The aim is to find the pressure at which the effective hole mass of W3MoSe8 (Pmm2) comes to 0.71 mₑ, within 0.02 mₑ. Calculations with GFN1-xTB in tblite 0.8.0 are used for this. The available settings are limited to 0, 1.5, 3 and 6 GPa, and no runs can be made at other values.

At 6 GPa, the first calculation yields 0.41 mₑ.
Since the first run was made at an extreme setting and returned a value that was too low, the search can continue in one direction only. The next run used 1.5 GPa and gave 0.68 mₑ.
Going further in the same direction, to 0 GPa, gives 0.76 mₑ.
The settings 0 GPa and 1.5 GPa are adjacent, and the target, 0.71 mₑ, falls between their results. Neither lies within the tolerance, so the search ends without a match. The nearest result is that of 1.5 GPa, 0.68 mₑ. Linear interpolation places the target at about 0.9 GPa.